At which thickness of a film with (11-20) faces does the ionisation energy of ZnInAsTe (R3m) come to 5.443 eV, to within 0.007 eV? Calculations with HSEsol+SOC in the unnamed plane-wave code are used to find out. Geometry relaxation had been carried out with HSE06 and was not repeated here. Runs are limited to 4.3, 6.4, 8.6 and 10.7 Å.

Run 1 at 4.3 Å gives 5.676 eV. The first run used a setting at one end of the range, and its result was too high. Only settings on one side of it remain, so 6.4 Å is run next. It gives 5.462 eV. The target has not yet been reached in this direction, and 10.7 Å is tried next. The result is 5.382 eV. Between 6.4 Å and 10.7 Å the result crosses the target, so 8.6 Å is chosen next, giving 5.445 eV. The result is within the tolerance, so no further runs are needed. Total: four runs.

All runs are summarised below in the order of execution.

| thickness (Å) | ionisation energy (eV) |
|---|---|
| 4.3 | 5.676 |
| 6.4 | 5.462 |
| 10.7 | 5.382 |
| 8.6 | 5.445 |